Among 12 crystals of space group P4/mmm, we look for one whose volume per atom is 13.17 Å³, to within 0.40 Å³. Each candidate is calculated separately with vdW-DF-cx, using SIESTA 5.4.2. We already know the mean atomic mass of each crystal, and the table gives these values.

| candidate | mean atomic mass (u) |
|---|---|
| AgBiTe2 | 143.0 |
| Sr2TiSnO6 | 43.8 |
| Sr2TiTaO6 | 50.0 |
| NaLiH2 | 8.0 |
| Sc2AlInN4 | 36.0 |
| Co2AgIr | 104.5 |
| FeCu | 59.7 |
| LiCdH2 | 30.3 |
| ZrNbCN | 52.5 |
| Lu2SeS | 115.2 |
| SrHf2PbO6 | 74.8 |
| TaVW2 | 149.9 |

In earlier results for crystals of space group P4/mmm, crystals whose mean atomic mass is higher mostly have a volume per atom that is larger. This gives us a reasonable order in which to try the candidates.

Our starting candidate is AgBiTe2. Its volume per atom turns out to be 29.15 Å³.

That lies above the target, so we look for a lower mean atomic mass. The choice is NaLiH2, whose mean atomic mass is 8.0 u, and the result is 11.62 Å³.

The last two results give a linear estimate. The target should lie at a mean atomic mass of about 19.9 u. Among those left, LiCdH2 is closest at 30.3 u. It yields 11.59 Å³.

This result for LiCdH2 lies further from the target, which the rule of thumb did not predict. So the mean atomic mass is only part of the picture, and we carry on. We are below the target, and a crystal with a higher mean atomic mass comes next: Sr2TiSnO6, at 43.8 u. Its result is 12.80 Å³.

Since this falls within the tolerance, this crystal is the answer, found after four runs.